Among 15 crystals that contain phosphorus, a crystal with a density of 8.66 g/cm³, within 0.20 g/cm³, was sought. The density was calculated for one candidate at a time with PET-OMat-S in UPET.

The following table lists the known mean atomic mass of each candidate.

```
candidate,structure,mean atomic mass (u)
Al3GaP4,Amm2,34.32
NiP2,C2/c,40.21
GaBP2,I2_12_12_1,35.62
BaNi2AsP,I4mm,72.12
B7Sb2As2P3,R3m,40.14
SiPbP2,I-42d,74.31
AlSbAsP,R3m,63.66
LiPSe2,C2/m,48.96
InBAsP,Pm,57.88
CaPt2P2,I4/mmm,98.44
Ti2CoAuP2,Pmn2_1,68.93
B2SbP,P-4m2,43.59
TaNbP2,Pmm2,83.95
LiHgPO4,Pnma,43.21
Fe2Cu2AsP,P4mm,57.45
```

For crystals that contain phosphorus, earlier results indicate that the density tends to be higher when the mean atomic mass is higher. This was used to select the next candidate. Starting with GaBP2, the density comes out as 3.76 g/cm³. The value lies below the target. TaNbP2, whose mean atomic mass is higher at 83.95 u, was calculated next and gives 8.68 g/cm³. With this result within the tolerance, the search is complete. It required two runs.